At which biaxial strain in the (001) plane does the volume per atom of Mg2In2CdSiO8 (Cm) come to 11.886 Å³, within 0.020 Å³? We answer this with r2SCAN runs in VASP 6.6.1. The only settings we can calculate are -1.6, -0.8, 0, +0.8 and +1.6 %.

At 0 % the calculation returns 11.959 Å³. The current value is too high. Because stretching a crystal usually gives it more volume, the search continues with -1.6 % and gets 11.812 Å³. Drawing a straight line through the last two points puts the target near -0.79 %. At -0.8 %, the nearest option, we obtain 11.885 Å³. The result falls within the tolerance, and the search ends.

All runs so far appear here in order:

| strain (%) | volume per atom (Å³) |
|---|---|
| 0 | 11.959 |
| -1.6 | 11.812 |
| -0.8 | 11.885 |